### Searching among crystals of two elements for a crystal with a chosen degree of spin polarisation near the Fermi level

Among 13 crystals of two elements, one with a degree of spin polarisation near the Fermi level of 62.0 % within 2.0 % is sought. The calculations use optB88-vdW in SIESTA 5.4.2, one candidate at a time.

For all candidates the mean atomic mass is known in advance, as the table shows.

| candidate | structure | mean atomic mass (u) |
|---|---|---|
| MnNi | CsCl type | 56.82 |
| CoPt3 | Cu3Au type | 161.04 |
| CoNi | R-3m | 58.81 |
| FeNi | P4/mmm | 57.27 |
| FePt3 | Cu3Au type | 160.27 |
| FeO | P4_2/mmc | 35.92 |
| CrSe2 | P-3m1 | 69.98 |
| FeCl2 | R-3m | 42.25 |
| MnPd | CsCl type | 80.68 |
| CrPt3 | Cu3Au type | 159.31 |
| CuCl2 | R-3m | 44.82 |
| MnGa | P4/mmm | 62.33 |
| FeRu | Fd-3m | 78.46 |

Guiding the choice is a rule from earlier results for crystals of two elements: as mean atomic mass rises, degree of spin polarisation near the Fermi level mostly falls.

The first candidate is CoPt3, with a degree of spin polarisation near the Fermi level of 47.1 %.

The value lies below the target. A candidate with a lower mean atomic mass is needed. CrPt3, at 159.31 u, gives 55.1 %.

Since the result is too low, FeRu is chosen next for its lower mean atomic mass of 78.46 u, and it gives 11.9 %.

Against the rule of thumb, FeRu lands further from the target, which shows that mean atomic mass alone does not decide. The search continues. Since the result is too low, FeO is chosen next for its lower mean atomic mass of 35.92 u, and it gives 68.2 %.

Next, FeCl2 is chosen, since its mean atomic mass of 42.25 u lies nearest to the 40.60 u given by a straight line through the last two results. It gives 100.0 %.

The result for FeCl2 moved away from the target, against the rule of thumb, so mean atomic mass is not all that counts. The search goes on. Since the result is above the target, CrSe2 is chosen next for its higher mean atomic mass of 69.98 u. Its result is 63.3 %.

This crystal is the one that was looked for, and the search ends here.